**Which biaxial strain in its plane gives SnSb2Te4 (single layer) the band gap we want?**

The task is to find the biaxial strain in its plane at which SnSb2Te4 (single layer) has a band gap of 0.532 eV, within 0.009 eV. I use PBEsol in VASP 6.6.1 for the calculations. Keep in mind that the calculations cover just -1, 0, +1 and +2 %. Values in between were not computed.

Starting at 0 %, I obtain 0.560 eV. Since the result is too high and one run shows no direction, I add a run at -1 %. It gives 0.586 eV. By a straight line through the two most recent points, the target lies at about +1.1 %. At +1 %, the closest setting I can use, I get 0.515 eV. The target of 0.532 eV falls between the results of the neighbouring settings 0 % and +1 %, and neither lies within the tolerance. So I end without a match and note +1 % as the closest, with 0.515 eV. Drawing a straight line between the two results, I estimate about +0.6 %.